The aim is to identify, among 10 crystals of two elements, one whose band gap equals 2.187 eV within 0.090 eV. Each candidate is calculated separately in VASP using SCAN. The crystal structures had been relaxed with PBEsol before these calculations were performed. For all candidates, the mean atomic mass is available in advance, as shown below.

```
candidate,structure,mean atomic mass (u)
IrRu,WC type,146.6
CsBi2,cubic Laves,183.6
TiF3,ReO3 type,26.2
Si5Ge3,Cm,44.8
PtP2,Pa-3,85.7
Si7Ge,P-4m2,33.7
GaN,wurtzite,41.9
NbC,NiAs type,52.5
SiO2,C222_1,20.0
La4Sn3,I-43d,130.3
```

Previous results for crystals of two elements suggest that the band gap is mostly smaller when the mean atomic mass is higher, and the candidates are chosen accordingly. The search begins with PtP2, for which the calculated band gap is 1.617 eV. This lies below the target. With its lower mean atomic mass of 44.8 u, Si5Ge3 is calculated next and gives 0.761 eV. The result for Si5Ge3 runs against the expected trend, moving away from the target. The mean atomic mass therefore offers only partial guidance, and the search continues. With the value too low, SiO2 is chosen next for its lower mean atomic mass of 20.0 u. The calculation returns 6.151 eV. From the last two results, a linear estimate suggests a mean atomic mass of about 38.2 u. The nearest candidate still available is GaN, with a mean atomic mass of 41.9 u. It returns 2.245 eV. This lies within the tolerance around the target of 2.187 eV, so this crystal is the one sought. The search required four runs.